For W2MoS6O3 (Cmmm), we look for the pressure at which the mean nearest-neighbour distance equals 2.108 Å within 0.001 Å. Each run uses PBEsol in VASP. We can run the calculation only at 0, 1, 2 and 3 GPa.

A first calculation at 2 GPa returns 2.103 Å. The value so far is too low. Since pressure usually brings the atoms closer together, the next run moves to 1 GPa, which gives 2.108 Å. This lies within the tolerance, and the search ends after two runs.